**Search over biaxial strain in the (100) plane for a given in-plane stress of ReMoO6 (Cmmm)**

The aim of this series of runs is to find the biaxial strain in the (100) plane at which the in-plane stress of ReMoO6 (Cmmm) reaches -6.760 GPa, within 0.700 GPa. Each run is a PET-MAD-S 1.6 calculation in UPET. Runs can be carried out at -1.5, -0.75, +0.75 and +1.5 % and at no other settings.

The search begins at +1.5 %, where the result is 6.245 GPa. The result up to here was too high. Given that more stretching needs more tensile stress, the appropriate next setting was -0.75 %, and it gave -3.465 GPa. Drawing a straight line through the two most recent results puts the target at about -1.51 %. The closest setting that can be used is -1.5 %, which gives -7.195 GPa. As this lies within the tolerance of the target, the search ended at this point.